For Al6Ni2CuPt3 (Cmmm), the volume per atom depends on biaxial strain in the (001) plane. The aim is a value of 13.61 Å³, within 0.01 Å³. The calculations are done with PET-OMat-S in UPET. The settings at which a calculation may be performed are restricted to -2.25, -1.5, -0.75 and 0 %.

The first run is at -1.5 %. It gives 13.63 Å³. So far the result was too high. It is known that stretching a crystal usually gives it more volume. That pointed to -2.25 % as the next setting. The run gave 13.61 Å³. This meets the target. The setting is -2.25 %, and the value is 13.61 Å³.